Which of 13 films with (100) faces that contain oxygen has an ionisation energy of 6.9 eV (tolerance 0.2 eV)? Candidates are evaluated sequentially with PBE in GPAW.

The mean nearest-neighbour distance of the candidates, known from previous calculations, is listed below.

| candidate | crystal structure | film | mean nearest-neighbour distance (Å) |
|---|---|---|---|
| LaTi2TaO8(100) | I-4m2 | 7.1 Å | 1.88 |
| PbSbBrO2(100) | I4mm | 3.9 Å | 2.31 |
| KClO3(100) | Pnma | 13.8 Å | 1.79 |
| TiSiO4(100) | Cmmm | 6.3 Å | 1.77 |
| KLaTi2O6(100) | I-42m | 5.5 Å | 1.99 |
| InBiO3(100) | Pnma | 12.2 Å | 2.17 |
| HfO2(100) | P4_2/nmc | 14.4 Å | 2.05 |
| ZrHfO4(100) | Cmmm | 6.9 Å | 2.00 |
| CaLaAlO4(100) | I4mm | 7.5 Å | 2.03 |
| CsNa2BO3(100) | Pmmn | 5.9 Å | 1.85 |
| CaPbO2(100) | Pmma | 9.8 Å | 2.31 |
| NbSi2BiO8(100) | I-4m2 | 10.3 Å | 1.74 |
| SiGeN2O(100) | P2_1 | 4.8 Å | 1.67 |

The selection is guided by earlier results for films with (100) faces that contain oxygen: in these, the ionisation energy mostly falls as the mean nearest-neighbour distance rises.

The first candidate, CaLaAlO4(100), gives an ionisation energy of 4.8 eV.

The value falls short of the target. NbSi2BiO8(100), whose mean nearest-neighbour distance is smaller at 1.74 Å, is calculated next. It gives 6.6 eV.

A straight line through the last two results places the target at a mean nearest-neighbour distance of about 1.69 Å. The closest remaining candidate is SiGeN2O(100) (1.67 Å), which gives 6.9 eV.

The crystal therefore matches the target of 6.9 eV within tolerance, after three runs.